At what share of Cd replaced by Zn does Cd4Te2SeS (Pmm2) have a formation energy of -0.61 eV/atom, within 0.01 eV/atom? PBE runs in CP2K are used to find out. At 0, 25, 50, 75 and 100 % a run is possible, and at no other setting.

Run one: 25 %, giving -0.54 eV/atom. That is too high. One run cannot show which way to go, so a second one follows at 50 %. It gives -0.55 eV/atom.

Right direction, too short a step. Moving on to 75 % gives -0.57 eV/atom. Going the same way, the search continues at 100 %. Result: -0.60 eV/atom. That is within the tolerance of the target, so the search ends.